Among 11 crystals that contain silicon, a crystal is sought with a volume per atom of 15.10 Å³, within a tolerance of 0.40 Å³. The volume per atom of each candidate is calculated in turn with r2SCAN, using the unnamed plane-wave code. The following table lists the candidates together with their known mean atomic mass.

```
candidate          mean atomic mass (u)
NbSi2 (Fddd)                         50
Si5Ge (P3m1)                         36
Cs3La3Si2I4 (Cc)                    115
NiPtSi2 (Pmn2_1)                     77
LaIrSi3 (I4mm)                       83
Zr2Si2SeS (P4mm)                     58
NbSi3C4 (P3m1)                       28
Nb2V2SiGe (P4mm)                     65
Sr2SiGeN4 (I-4)                      41
V2SiC (P4/mmm)                       35
YNbBe2Si2 (P-3m1)                    43
```

The choice is guided by a trend in earlier results for crystals that contain silicon: those with a higher mean atomic mass mostly show a larger volume per atom.

The first calculation, for V2SiC, gives a volume per atom of 11.65 Å³. Being too low, this value points to a crystal with a higher mean atomic mass. YNbBe2Si2, with 43 u, is calculated next and gives 14.93 Å³. The result matches the target of 15.10 Å³, so this crystal is the one sought.